Among 12 crystals of space group P3m1, I searched for one whose mean nearest-neighbour distance is 2.554 Å to within 0.020 Å. Each candidate was calculated separately with PBE in VASP.

I list the candidates with their mean atomic mass, which was available before the search.

| candidate | mean atomic mass (u) |
|---|---|
| MgCd3S4 | 61.2 |
| NbCrN2 | 43.2 |
| Mg2TlHgPt2Si2 | 112.5 |
| NiPtRuSi6 | 58.2 |
| Mg3CdS4 | 39.2 |
| CoPt2Mo3Si3 | 91.2 |
| FeNiPt | 103.2 |
| AlIn5As6 | 87.6 |
| Al6AsP5 | 32.6 |
| InCuAg2 | 98.5 |
| In2BAs2N | 67.4 |
| Ni2CuSn | 74.9 |

I guide the choice by a trend seen in earlier results for crystals of space group P3m1: those with a higher mean atomic mass mostly have a larger mean nearest-neighbour distance. I began with CoPt2Mo3Si3, whose mean nearest-neighbour distance I calculated as 2.467 Å. Since the value falls short of the target, I took FeNiPt, whose mean atomic mass is higher at 103.2 u. The result was 2.547 Å. This crystal is the one I was looking for.